Screening point defects in crystals that contain tungsten for a target change in volume per atom

Goal: a change in volume per atom of 1.7 %, within 0.1 %, among 11 point defects in crystals that contain tungsten. One candidate per run, calculated with PBE+D3(BJ) in the unnamed code. Earlier calculations give the distance to the site's neighbours of each candidate:

```
candidate	crystal structure	defect	mean distance to neighbours (Å)
WMoS4	P-6m2	11.1% Sc, −0.5% biaxial strain in the (0001) plane	2.47
W2Mo2SeS7	Cm	V-doped, cell of 24 atoms	2.35
WMo3Se4S4	Cm	8.33% V	2.39
WMo3SeS7	P3m1	P-doped, cell of 48 atoms	2.42
NbW2MoS8	Pmm2	Br-doped, cell of 48 atoms	2.58
NbWSeS3	P3m1	Cr-doped, cell of 24 atoms	2.41
Nb2WMoS8	Pmm2	Sb-doped, cell of 48 atoms	2.57
WSe2	P6_3/mmc	As-doped, −0.5% biaxial strain in the (0001) plane, cell of 24 atoms	2.53
WS2	R3m	7.14% Sb	2.73
W4Se5S3	Cm	As-doped, cell of 24 atoms	2.55
W2MoS6	Cm	Ta-doped, cell of 36 atoms	2.44
```

In earlier results on point defects in crystals that contain tungsten, distances to the site's neighbours and changes in volume per atom mostly rise together, a larger distance to the site's neighbours going with a larger change in volume per atom. The search relies on this.

Run 1: V-doped W2Mo2SeS7, giving -1.2 %.

Since the value is too low, the next candidate is WS2 with 7.14% Sb, whose distance to the site's neighbours is larger (2.73 Å). Result: 1.7 %.

This is the crystal being looked for. The search ends after two runs.